### Searching crystals that contain lead for a given effective electron mass

Which of 10 crystals that contain lead has an effective electron mass of 0.141 mₑ, within 0.020 mₑ? I calculate the effective electron mass with r2SCAN+rVV10 in VASP, one candidate at a time. Earlier calculations give the minimum direct gap of each candidate, listed in the table below.

```
candidate,structure,minimum direct gap (eV)
MgCdPb2O4,I4mm,0.561
HgPbS2,P-4m2,1.196
ZnPbSe2,Cm,1.366
HfTiPb2O6,Fm-3m,2.945
CdPbTeSe,P3m1,1.711
Pb4Sb2Te2S5,R-3m,0.431
PbHCl2,P2_1/c,1.631
CdPbSeS,R3m,1.696
SnPbI4,R-3m,2.219
MgPbS2,R3m,1.914
```

Earlier results on crystals that contain lead link a larger minimum direct gap to a larger effective electron mass in most cases, and I rely on that when picking candidates.

For PbHCl2, the first crystal I calculate, the result is 0.710 mₑ. That is too high, so I turn to a crystal with a smaller minimum direct gap: Pb4Sb2Te2S5, whose minimum direct gap is 0.431 eV. It gives 0.129 mₑ. This candidate is the one I wanted, found after two runs.